Which of the films that contain indium comes closest to a target surface energy

To find a crystal among 11 films that contain indium with a surface energy of 0.45 J/m² (within 0.05 J/m²), I calculated candidates one at a time using PBEsol in VASP.

Earlier calculations give the mean nearest-neighbour distance of every candidate, listed below.

```
candidate,crystal structure,film,mean nearest-neighbour distance (Å)
In2Au(111),antifluorite,3.8 Å,2.78
GaInN2(11-20),P3m1,8.4 Å,1.96
InNi3Bi(11-20),P-6m2,8.5 Å,2.51
GaInAs2(11-20),P3m1,8.3 Å,2.48
In2O3(0001),R-3c,4.9 Å,2.03
AlInAg2Se4(100),I-4,12.0 Å,2.45
Ga2InCuO4(11-20),P-6m2,7.5 Å,1.92
LuInO3(0001),R-3,9.8 Å,2.11
AlInP2(100),Pmn2_1,6.0 Å,2.38
Sc4InN5(100),C2/m,9.2 Å,2.07
Ga2InSb3(100),I-4m2,4.4 Å,2.65
```

For films that contain indium, earlier results suggest that a larger mean nearest-neighbour distance usually comes with a lower surface energy, so the choice follows that trend.

The first candidate is LuInO3(0001), and its surface energy comes out as 1.66 J/m². With the last result too high, InNi3Bi(11-20) follows (mean nearest-neighbour distance 2.51 Å, which is larger), and it gives 0.95 J/m². Since the result is above the target, I picked Ga2InSb3(100), with a larger mean nearest-neighbour distance of 2.65 Å, and got 0.43 J/m². It falls within the tolerance, so the crystal has been found.